### Search for a target minimum direct gap among crystals of space group Pm

The minimum direct gap of 9 crystals of space group Pm is calculated one candidate at a time, with PBEsol in SIESTA, until one comes within 0.1 eV of 4.1 eV. These calculations used structures relaxed in advance with r2SCAN.

The mean atomic mass of each candidate is already known and is listed below.

| candidate | mean atomic mass (u) |
|---|---|
| In3BN4 | 51 |
| Zn6WMoN8 | 49 |
| Ga3AlN4 | 37 |
| Y3AlN4 | 44 |
| Hf2SiPbO8 | 60 |
| AlIn3N4 | 53 |
| Si5GeN8 | 23 |
| Sc2AlIn3N6 | 45 |
| TaNb2AsO10 | 43 |

Among crystals of space group Pm, earlier calculations indicate that those with a higher mean atomic mass generally have a smaller minimum direct gap, and the selection was made on this basis.

Starting with Hf2SiPbO8, the calculated value is 1.3 eV. The result lies below the target, so Ga3AlN4, whose mean atomic mass is lower at 37 u, is calculated next. It yields 2.5 eV. This result is too low, so a crystal with a lower mean atomic mass is taken next: Si5GeN8, with 23 u. It gives 4.1 eV. As the result lies within the tolerance, the search ended with this crystal.